## Screening crystals that contain strontium for a specified bulk modulus

Candidates: 13 crystals that contain strontium. Target: a bulk modulus of 154.55 GPa, within 6.00 GPa. Method r2SCAN, code VASP, one candidate per run.

Candidates and their formation energy, from prior calculations:

| candidate | formation energy (eV/atom) |
|---|---|
| BaSrPb4 (P2/m) | -0.59 |
| Sr2Ti2O5 (P4/mmm) | -3.22 |
| SrHg2 (P6/mmm) | -0.56 |
| SrSiO3 (cubic perovskite) | -3.02 |
| SrH2 (Pnma) | -0.66 |
| Sr6BiSbN2 (Fm-3m) | -1.11 |
| SrPb3S4 (Pm-3m) | -1.14 |
| SrSe (rock salt) | -2.38 |
| SrAgO2 (P4/mmm) | -1.70 |
| Sr2YFeO6 (Fm-3m) | -2.74 |
| Sr3AsBr3 (Pm-3m) | -2.19 |
| SrZrO3 (P4/mbm) | -3.63 |
| Sr2HfGeO6 (Fm-3m) | -3.15 |

For crystals that contain strontium, previous results link a higher formation energy to a lower bulk modulus in most cases, which informs the next choice. Starting with SrSe gives a bulk modulus of 44.85 GPa. The value is below the target, so SrZrO3 comes next. Its formation energy, -3.63 eV/atom, is lower, and its result is 158.16 GPa. This crystal meets the criterion, so no further candidates are checked.